Task: among 11 films with (001) faces that contain oxygen, find one with an electron affinity of 2.21 eV ± 0.10 eV. Candidates are calculated one by one with PBEsol in GPAW. Values of band gap for the candidates are known from earlier calculations and are given in the following table.

| candidate | crystal structure | film | band gap (eV) |
|---|---|---|---|
| PbSO3(001) | Pnma | 6.8 Å | 3.41 |
| Al2Si2O7(001) | C2/c | 4.4 Å | 3.84 |
| BeO(001) | P4_2/mnm | 12.1 Å | 6.04 |
| SrWO4(001) | I4_1/a | 8.9 Å | 4.41 |
| GeSnO4(001) | P2_1/c | 7.4 Å | 0.92 |
| CaMoO4(001) | I4_1/a | 5.7 Å | 3.65 |
| MgZn2O3(001) | Immm | 9.0 Å | 0.79 |
| AgAsO2(001) | C2 | 6.3 Å | 2.21 |
| Si5S2O8(001) | – | 9 Å, S at the surface | 3.13 |
| TaFeO4(001) | P2_1/c | 5.1 Å | 0.23 |
| ZnSiO3(001) | C2/m | 22.1 Å | 2.65 |

Previous results show that, for films with (001) faces that contain oxygen, the band gaps and electron affinities mostly move in opposite directions: a larger band gap goes with a smaller electron affinity. The choice was made accordingly.

For CaMoO4(001), taken first, the electron affinity is found to be 3.69 eV. This is too high, so a crystal with a larger band gap is taken next: SrWO4(001), with 4.41 eV. It gives 2.83 eV. Above target, hence a candidate with a larger band gap: BeO(001) (band gap 6.04 eV) gives 0.74 eV. No untried candidate lies between 4.41 eV and 6.04 eV in band gap, which is the range indicated for the wanted crystal by the results and the search rule. The search was therefore stopped after three runs. Closest value recorded: 2.83 eV, for SrWO4(001).